Calculations with PET-OMat-S+D3(BJ) in UPET are used, one candidate at a time, to find which of 12 crystals of four elements reaches a shear modulus of 161.5 GPa, allowing 2.0 GPa.

Earlier calculations give the mean nearest-neighbour distance of each candidate, as listed in the table below.

| candidate | structure | mean nearest-neighbour distance (Å) |
|---|---|---|
| GaInBP3 | P3m1 | 2.19 |
| Al2Ga4Sb3As3 | P3m1 | 2.52 |
| GaIn5Se5S | Cm | 2.58 |
| Cd2HgTe2S | Imm2 | 2.70 |
| Mg4Zn4Te5Se3 | Pm | 2.58 |
| AlInTeSe | Pm | 2.57 |
| Al2Ga5InP8 | Cm | 2.37 |
| AlIn3Sb3P | R3m | 2.59 |
| Mo2TeSe2S | Pm | 2.52 |
| Al2GaP2N | I-4m2 | 2.15 |
| SiGeSnN4 | Cm | 1.90 |
| MgCdGe2P4 | I-4 | 2.38 |

Earlier results for crystals of four elements show that those with a larger mean nearest-neighbour distance mostly have a lower shear modulus, and this guides the choice of candidates.

Starting with Al2Ga5InP8, the calculation gives 44.9 GPa.

That is too low, so a crystal with a smaller mean nearest-neighbour distance is chosen next: SiGeSnN4, whose mean nearest-neighbour distance is 1.90 Å. It gives 161.1 GPa.

This meets the target of 161.5 GPa within the tolerance, so this crystal is the match, after two runs.